Which share of Cs replaced by Rb brings the volume per atom of Cs2PdBiAs (Amm2) to 39.770 Å³, within 0.200 Å³, was established by successive PBE calculations with VASP. Only the settings 0, 25, 50, 75 and 100 % can be examined, as the runs are restricted to these values.

The value obtained at 100 %, the starting point, is 35.928 Å³. With the first run placed at one end of the range of settings and its result too low, the remaining candidates all lay on one side, and the following run, at 75 %, gave 36.591 Å³.

The previous step fell short of the target, so the setting was taken further, to 25 %, where the value is 38.907 Å³. A linear estimate based on the two most recent runs places the target near 6 %, so the next calculation is made at 0 %, the closest available setting. It yields 39.707 Å³. This lies within the tolerance, and the search ended there.